# Determination of the pressure that yields a prescribed mean nearest-neighbour distance in ErSc (WC type)

The pressure at which the mean nearest-neighbour distance of ErSc (WC type) reaches 3.1959 Å, within 0.0090 Å, is sought here by calculations with PBEsol in the unnamed code. The settings considered here are restricted to 0, 2, 4 and 6 GPa.

The search is begun at 0 GPa, where 3.3190 Å is found. It is known that pressure usually brings the atoms closer together. With the current value too high, the calculation was therefore repeated at 2 GPa, which yielded 3.2655 Å. From a straight line through the two most recent results, the target is expected at about 4.6 GPa. The run is made at 4 GPa, the nearest available setting, and gives 3.2232 Å. A linear estimate from the last two runs places the target near 5.3 GPa. The closest setting available is 6 GPa, and it yields 3.1795 Å. The target of 3.1959 Å lies between the results for the neighbouring settings 4 GPa and 6 GPa, but neither result falls within the tolerance. The closest is 6 GPa, with 3.1795 Å. Linear interpolation between the two results places the target at about 5.2 GPa.